Which of 14 crystals of space group R-3 has a band gap of 4.37 eV, within 0.20 eV? The band gap is calculated for one candidate at a time, with PBEsol in CP2K 2026.2.

The table below shows the formation energy for each candidate. The values come from earlier calculations.

| candidate | formation energy (eV/atom) |
|---|---|
| Na2NbBiO6 | -1.801 |
| Na2NbOsO6 | -1.968 |
| AlGaSe3 | -0.587 |
| La4Hf3O12 | -3.613 |
| AlGaS3 | -0.866 |
| Na2VOsO6 | -1.851 |
| Li8HfO6 | -2.299 |
| TaSn2BiO6 | -1.802 |
| Na2TaOsO6 | -2.074 |
| ZnSiO3 | -2.232 |
| La4ZrHf2O12 | -3.573 |
| FeCo12Ir | 0.033 |
| HfZnO3 | -2.710 |
| Al3GaO6 | -2.701 |

For crystals of space group R-3, earlier results link the formation energy and the band gap. A higher formation energy mostly means a smaller band gap. The choice of candidates follows this rule.

1. First, La4ZrHf2O12 is calculated. The result is 4.10 eV.
2. The result is below the target. The next choice is La4Hf3O12, with a lower formation energy of -3.613 eV/atom. It gives 4.27 eV.

This is the crystal we were looking for. No more candidates are needed.